# Screening crystals that contain aluminium by Drude plasma energy

Search across 16 crystals that contain aluminium. Target Drude plasma energy: 8.9 eV ± 0.2 eV. Each candidate is run with PBEsol in VASP 6.6.1.

For each candidate, Fermi velocity is already known from earlier calculations:

```
candidate,mean Fermi velocity (×10⁵ m/s)
Al3Ni (P-6m2),5.971
AlCoCuRh (F-43m),2.460
TaAl2Ru (I4/mmm),4.371
Al3Co (Cu3Au type),5.515
La2AlSi (Amm2),2.606
AlCo2Ru (Heusler),2.907
ZnAl (Fd-3m),13.375
Al3Ni (Pmmm),7.889
Al2CuIr (P3m1),6.488
TiAl2 (I4/mmm),4.469
AlCuAu2 (I-4m2),9.319
NbAlCoCu (P4mm),3.615
AlCu3 (Cu3Au type),10.608
AlCu2Mo (F-43m),2.376
AlCo (P3m1),2.430
AlCoCu2 (P3m1),3.250
```

For crystals that contain aluminium, a higher Fermi velocity has mostly gone with a higher Drude plasma energy in earlier results. That trend steers the selection. Starting point AlCuAu2, result 6.5 eV. Result too low. Next candidate ZnAl, Fermi velocity 13.375 ×10⁵ m/s, higher than before. Result 12.1 eV. Line through the last two results: Fermi velocity ≈ 11.057 ×10⁵ m/s. Nearest candidate left is AlCu3 at 10.608 ×10⁵ m/s. It gives 8.9 eV. Target met. This crystal ends the search after three runs.